The question here is which of 9 crystals that contain tantalum reaches a formation energy of -1.0511 eV/atom, within 0.0900 eV/atom. Candidates are calculated one after the other with PBE+D3(BJ), using VASP 6.6.1. Earlier calculations give the volume per atom for every candidate, as shown in the following table.

| candidate | structure | volume per atom (Å³) |
|---|---|---|
| TaPF8 | Cmmm | 15.6 |
| TaNb3O8 | P2/m | 12.1 |
| TaNbSe2S2 | Cm | 19.9 |
| TaW3Se4S4 | P3m1 | 18.9 |
| TaBiTe4 | Pmn2_1 | 30.7 |
| Ti3TaTe8 | P-3m1 | 25.2 |
| TiTaTe2S2 | C2/m | 22.4 |
| TaNbW2S8 | Pmm2 | 18.0 |
| TaSbI | P-6m2 | 25.3 |

The choice of candidates is guided by earlier results for crystals that contain tantalum. In these, a larger volume per atom has mostly come with a higher formation energy.

For the first candidate, Ti3TaTe8, the calculation gives -0.6027 eV/atom. To bring the result down, the search picks a crystal with a smaller volume per atom: TaNbSe2S2 (19.9 Å³). It gives -0.9989 eV/atom. This crystal fits the search, and no further candidates are needed.